### Search over biaxial strain in the (0001) plane for the volume per atom of MoSiC2 (P3m1)

Goal: find the biaxial strain in the (0001) plane at which the volume per atom of MoSiC2 (P3m1) reaches 11.716 Å³, within 0.020 Å³. Calculations with PBE in VASP. The grid of settings is fixed at -1.5, -0.75, 0, +0.75 and +1.5 %, so every run has to use one of these.

At 0 % the result is 11.665 Å³. Current result: too low. Because stretching a crystal usually gives it more volume, +0.75 % is the setting to try next. The run gives 11.784 Å³. The target of 11.716 Å³ is bracketed by the neighbouring settings 0 % and +0.75 %, yet both results miss the tolerance. The nearer one is 0 %, giving 11.665 Å³. A straight line between them reaches 11.716 Å³ at about +0.32 %. No available setting meets the target.